The question here is which biaxial strain in its plane brings the film height of VSbC2 (single layer) to 3.340 Å, within 0.006 Å. We answer it with PBE calculations in VASP. Results can be obtained for -1.2, 0, +1.2 and +2.4 % and nothing in between.

At 0 %, the first calculation comes out at 3.420 Å. That is too high, and a single run does not show which way to go, so the next run is at +2.4 %. It gives 3.343 Å. With this result inside the tolerance, the search is complete after two runs.